## Searching crystals that contain gallium for a target longitudinal speed of sound

The search covers 12 crystals that contain gallium and looks for a longitudinal speed of sound of 4.1 km/s ± 0.2 km/s. Each candidate gets its own PET-OMat-S+D3(BJ) calculation in UPET.

From earlier calculations, the candidates have the following volumes per atom:

| candidate | volume per atom (Å³) |
|---|---|
| Ga3InSb4 (P-43m) | 30.3 |
| Sc2Al2GaInN6 (Cm) | 12.6 |
| AlGa4As5 (I-4) | 22.9 |
| Al2Ga9InN12 (P31m) | 11.6 |
| ScAlGaN3 (P3m1) | 9.7 |
| Ga3SbAsP (Cm) | 23.8 |
| Al4GaAs5 (Imm2) | 22.8 |
| AlGa5Sb6 (Cm) | 28.8 |
| GaP (R-3m) | 20.3 |
| Sc2AlGaN4 (P4/mmm) | 10.2 |
| Al2GaSbAs2 (P3m1) | 24.9 |
| Al2GaAs3 (Cc) | 22.8 |

In crystals that contain gallium, a larger volume per atom usually comes with a lower longitudinal speed of sound, according to earlier results. The search relies on this.

The candidate Ga3InSb4 goes first and gives 3.8 km/s. That is too low, so the next candidate has a smaller volume per atom: AlGa5Sb6, at 28.8 Å³. It gives 4.1 km/s. This is the crystal sought. The search takes two runs in all.